### Finding the biaxial strain in the (110) plane at which BaSnO3 (cubic perovskite) reaches a target density

We determine at what biaxial strain in the (110) plane the density of BaSnO3 (cubic perovskite) comes to 6.962 g/cm³ within a tolerance of 0.020 g/cm³. The calculations are carried out with rigid-ion Morse in LAMMPS. Runs are available at -2.4, -1.2, 0, +1.2 and +2.4 % and at no other setting.

Starting at −2.4 %, we obtain 7.426 g/cm³. As the current result is too high and stretching a crystal usually lowers its density, the search continues on the side this indicates, with 0 %. That run gives 7.191 g/cm³.

Fitting a straight line to the last two results suggests a setting of about +2.3 %. The run at +2.4 %, which is closest to this estimate, gives 6.960 g/cm³. Since this falls inside the tolerance, the search ends, after three runs in total.